## Which biaxial strain in the (001) plane sets the volume per atom of Li2Mg (cubic Laves) to a given value

For Li2Mg (cubic Laves), I searched for the biaxial strain in the (001) plane that gives a volume per atom of 20.00 Å³ within 0.03 Å³, using PBEsol in GPAW 26.7.0. Only -1, 0, +1 and +2 % can be run, and nothing in between.

The initial calculation at 0 % gives 19.76 Å³. The value so far is too low. Since stretching a crystal usually gives it more volume, the next setting to try is +1 %, which gives 20.02 Å³. The target was 20.00 Å³, and this result is within the tolerance, which ends the search.